### Screening films with (11-20) faces for a target surface energy

Sought here is a crystal among 15 films with (11-20) faces with a surface energy of 3.23 J/m², within 0.10 J/m². Values come from PBEsol in the unnamed code, one candidate at a time. Each candidate's mean nearest-neighbour distance, known from earlier calculations, is shown in the table.

| candidate | crystal structure | film | mean nearest-neighbour distance (Å) |
|---|---|---|---|
| TiV2C2(11-20) | R-3m | 5.9 Å | 1.95 |
| CdGeAsP(11-20) | R3m | 4.1 Å | 2.36 |
| Al6Cu3Ir(11-20) | P3m1 | 4.1 Å | 2.46 |
| K4PdPt(11-20) | R-3m | 5.4 Å | 3.12 |
| Co2Ni2Pt(11-20) | R3m | 5.1 Å | 2.37 |
| CuAu2Sn3(11-20) | R-3c | 11.1 Å | 2.66 |
| NbN(11-20) | WC type | 7.3 Å | 2.13 |
| GaSb(11-20) | wurtzite | 6.5 Å | 2.63 |
| WSi2(11-20) | P6_222 | 3.1 Å | 2.40 |
| AlGa2SbAs2(11-20) | P3m1 | 6.2 Å | 2.48 |
| ThLuAl6(11-20) | P-6m2 | 15.7 Å | 2.81 |
| PdSe(11-20) | NiAs type | 5.7 Å | 2.51 |
| PdTe2(11-20) | CdI2 type | 6.1 Å | 2.62 |
| LaYAl6(11-20) | P-6m2 | 16.1 Å | 2.83 |
| AgSnBi(11-20) | R-3m | 6.7 Å | 2.79 |

Earlier results for films with (11-20) faces show that those with a larger mean nearest-neighbour distance mostly have a lower surface energy. This guides the choice.

For PdSe(11-20), the first candidate, the surface energy is 0.63 J/m². That is too low, so a crystal with a smaller mean nearest-neighbour distance is next: TiV2C2(11-20), whose mean nearest-neighbour distance is 1.95 Å. It gives 3.55 J/m². Linear estimate: a mean nearest-neighbour distance near 2.01 Å. The closest remaining candidate is NbN(11-20) at 2.13 Å, which yields 3.21 J/m². That matches the target of 3.23 J/m², so this is the crystal the search was looking for. Total: three runs.